Finding the share of Cl replaced by Br that gives KLaCl4 (R-3m) a target density

The aim is to find the share of Cl replaced by Br at which KLaCl4 (R-3m) has a density of 3.15 g/cm³ (tolerance 0.05 g/cm³). Calculations were run with PBE in GPAW 26.7.0. The available settings are limited to 0, 25, 50, 75 and 100 %.

A first calculation at 100 % returns 3.79 g/cm³. The first run used a setting at one end of the available range, and its value was too high. Only settings on one side therefore remain, and the next is 75 %, which gives 3.58 g/cm³. A straight line through the last two runs reaches the target at about 24 %. The nearest available setting is 25 %, which gives 3.12 g/cm³. The result falls within the tolerance, which completes the search.